Which of these 12 sheets that contain molybdenum has an in-plane Young's modulus of 93.1 N/m, within 3.0 N/m? I calculated the in-plane Young's modulus one candidate at a time with PET-MAD-S 1.6 in UPET.

The table lists the mean nearest-neighbour distance of each candidate, known from previous calculations.

| candidate | mean nearest-neighbour distance (Å) |
|---|---|
| MoSe2 | 2.5317 |
| TaMoTe4 | 2.7575 |
| WMoS4 | 2.4078 |
| NbMoTe4 | 2.7654 |
| WMoSe4 | 2.5271 |
| Mo2SeS3 | 2.4311 |
| Mo3Se2S4 | 2.4347 |
| MoTe2 | 2.7287 |
| MoS2 | 2.4087 |
| MoO2 | 2.0270 |
| MoTeSe | 2.5985 |
| Mo3SeS5 | 2.4203 |

Earlier results for sheets that contain molybdenum show that those with a larger mean nearest-neighbour distance mostly have a lower in-plane Young's modulus. That guides which candidate to try.

1. The first run is for MoTe2: 85.9 N/m.
2. The result is below the target, so the next candidate should have a smaller mean nearest-neighbour distance. MoTeSe has 2.5985 Å and comes out at 91.1 N/m.

So this crystal is the one, and no further candidates need checking.